**Tuning the Fermi velocity of ScTiCu2 (P4/mmm) by varying the biaxial strain in the (001) plane**

Which biaxial strain in the (001) plane brings the Fermi velocity of ScTiCu2 (P4/mmm) to 2.506 ×10⁵ m/s within 0.005 ×10⁵ m/s? PBEsol runs in GPAW decide it. Settings other than -3.6, -2.4, -1.2 and 0 % cannot be run.

First run at 0 %: 2.401 ×10⁵ m/s. Too low at the first run, which used the outermost setting. The next run therefore uses −2.4 % and gives 2.433 ×10⁵ m/s.

Right direction, not far enough. Next −3.6 %: 2.506 ×10⁵ m/s. This is within tolerance, and the search ends after three runs.